Goal: find the share of Al replaced by Sc at which AlN (zinc blende) has a volume per atom of 13.8 Å³, within 0.2 Å³. We use LDA calculations in CP2K 2026.2. Values are available at 0, 25, 50, 75 and 100 %. Other settings have no entries.

Run 1 is at 50 %. The result is 12.0 Å³. Too low. A single run gives no direction, so we try 0 %. The result is 10.2 Å³. A linear estimate from the last two runs gives about 100 %. We run at the nearest setting, 100 %, and get 13.8 Å³. This is close enough to 13.8 Å³. The search is complete.